At which biaxial strain in the (001) plane does the volume per atom of Cu2ZnSnS4 (I-4) reach 20.58 Å³, within 0.02 Å³? Calculations with PET-OMat-S in UPET 0.3.1 answer this. Only the values -0.8, 0, +0.8 and +1.6 % can be sampled in the calculations.

The search begins at 0 %, which gives 20.34 Å³. The value so far is too low. We know that stretching a crystal usually gives it more volume. The next run therefore used +1.6 %. It gave 20.58 Å³. The result is within the tolerance, so the search stops. In total we made two runs.